We look for the strain along [1-100] under uniaxial stress that brings the uniaxial stress of InSbTe2Se (R3m) to 0.670 GPa within 0.090 GPa, using LDA in CP2K 2026.2. Runs are possible at -1.5, -0.75, +0.75 and +1.5 %, and at no other setting.

We start at +1.5 % and obtain 0.879 GPa. We know that more stretching needs more tensile stress. With the current value too high, this points to -0.75 %, which yields -0.451 GPa. The runs at -0.75 % and +1.5 % bracket the target. We try +0.75 % in between and obtain 0.449 GPa. Between the neighbouring settings +0.75 % and +1.5 % the result passes the target 0.670 GPa, but neither run lands within the tolerance. Of the two, +1.5 % gives the closer value, 0.879 GPa. Interpolating linearly, we place the target at roughly +1.14 %.